This search uses PBE in CP2K to calculate the effective hole mass of 13 crystals that contain nitrogen, one at a time, until one comes to 0.391 mₑ within 0.060 mₑ.

Here is the minimum direct gap for each candidate, taken from earlier calculations.

```
candidate     structure  minimum direct gap (eV)
AlB3P2N2           P3m1                    0.816
YGa2InN4           P2/m                    0.549
ScAl2N3            P3m1                    3.057
Si2Ge3PbN8           Pm                    1.413
YSc3InN5             Cm                    1.292
Si3N4            P6_3/m                    4.383
YAlN2          I4_1/amd                    1.119
YGaN2                Cm                    1.856
Sc3GaN4            R-3m                    1.583
YSc3GaN5             Cm                    1.202
GaN         zinc blende                    1.448
Ga3AlN4              Pm                    2.194
ScAl2Ga2N5          R3m                    2.409
```

Earlier results for crystals that contain nitrogen show that those with a larger minimum direct gap mostly have a larger effective hole mass, which helps guide the choice. Candidate one is Sc3GaN4, and it gives 0.634 mₑ. Too high, so the next pick has a smaller minimum direct gap. That is YSc3InN5, at 1.292 eV, and it comes out at 0.525 mₑ. A straight line through the last two results puts the target at a minimum direct gap of about 0.934 eV. Of the crystals left, AlB3P2N2 comes nearest, at 0.816 eV, and gives 0.391 mₑ. This crystal fits the target, and the search ends here.